Search over strain along [11-20] under uniaxial stress for AlBPN (P3m1). Target longitudinal speed of sound: 10.331 km/s ± 0.005 km/s. Method PBEsol, program Quantum ESPRESSO. The available settings are -1, -0.5, 0, +0.5 and +1 %, and no others can be run.

The starting run, at 0 %, yields 10.388 km/s. Too high, and the direction is not yet known. Second run at -0.5 %: 10.413 km/s. A straight line through the last two runs reaches the target near +1.14 %. Nearest available setting +1 % gives 10.334 km/s. This result is close enough to 10.331 km/s, and the search ends.

The table gives all runs described here, in chronological order.

```
strain (%)  longitudinal speed of sound (km/s)
0                                       10.388
-0.5                                    10.413
1                                       10.334
```